## Tuning the in-plane stress of HfGeO4 (I4_1/a) through the biaxial strain in the (001) plane

The task was to set the biaxial strain in the (001) plane so that HfGeO4 (I4_1/a) had an in-plane stress of 7.341 GPa, within 1.000 GPa. Calculations with PBEsol in VASP 6.6.1 answered it. The answer had to come from runs at -3, -1.5, +1.5 and +3 %. Those were the only settings allowed.

The search began at +3 %, which gave 13.459 GPa. The current value was too high. The next step followed from the fact that more stretching needs more tensile stress. We chose +1.5 %. It gave 7.123 GPa. That met the tolerance. The search was over after two runs. By interpolation, exactly 7.341 GPa corresponded to about +1.55 %.